**Dependence of the minimum direct gap of ZnO (P4_2/mnm) on thickness of a film with (110) faces**

We determine the thickness of a film with (110) faces at which the minimum direct gap of ZnO (P4_2/mnm) reaches 1.433 eV, within 0.030 eV, using r2SCAN calculations in VASP. Calculations are available only at 5.9, 9.8, 13.7 and 17.6 Å.

We begin at 9.8 Å, which gives 1.530 eV. With the value too high and only one point available, the direction is unclear. A second run at 13.7 Å gives 1.417 eV. The target of 1.433 eV is thus met within the tolerance, and the search stops here.